Among 11 crystals of space group P4/mmm that contain fluorine, we look for one whose elastic constant C33 comes to 308.05 GPa, with a tolerance of 8.00 GPa. We compute the elastic constant C33 candidate by candidate, using PBEsol in VASP 6.6.1. Each candidate's mean nearest-neighbour distance is known from earlier calculations. The values are as follows.

\begin{tabular}{lr}
\hline
candidate & mean nearest-neighbour distance (Å) \\
\hline
AlCdS2F & 2.261 \\
NbSeF2 & 2.136 \\
NbSF2 & 2.104 \\
SrAlS2F & 2.332 \\
Ag4Cl3F & 2.492 \\
RbBr2F & 2.503 \\
NaAgF2 & 2.391 \\
BaAlS2F & 2.395 \\
AlPbS2F & 2.316 \\
NbTeF2 & 2.188 \\
BaSrF4 & 2.553 \\
\hline
\end{tabular}

Earlier results show a trend for crystals of space group P4/mmm that contain fluorine. When their mean nearest-neighbour distance is larger, their elastic constant C33 is mostly lower, so I let this guide the choice.

The first candidate is AlPbS2F, and its elastic constant C33 is 198.19 GPa.

This is below the target, so we pick a crystal with a smaller mean nearest-neighbour distance next: NbSeF2, with a mean nearest-neighbour distance of 2.136 Å. It gives 313.22 GPa.

The search stops here, after two runs, because this crystal meets the target closely enough.